The volume per atom of GaIn2Sb3 (P3m1) depends on the biaxial strain in the (0001) plane. Which biaxial strain in the (0001) plane gives 32.840 Å³, within 0.090 Å³? PBEsol calculations in VASP 6.6.1 are used to find out. Runs are available only at 0, +1, +2 and +3 %.

The first run is at 0 %. It gives 32.633 Å³. Current value: too low. It is known that stretching a crystal usually gives it more volume. That points to +2 %, which gives 33.542 Å³. The results at 0 % and +2 % bracket the target. The next run is at +1 %, which lies between. Result: 33.082 Å³. Result: no setting found. The target, 32.840 Å³, sits between the values for the neighbouring settings 0 % and +1 %. 0 % is nearest with 32.633 Å³. A linear estimate places 32.840 Å³ at about +0.5 %.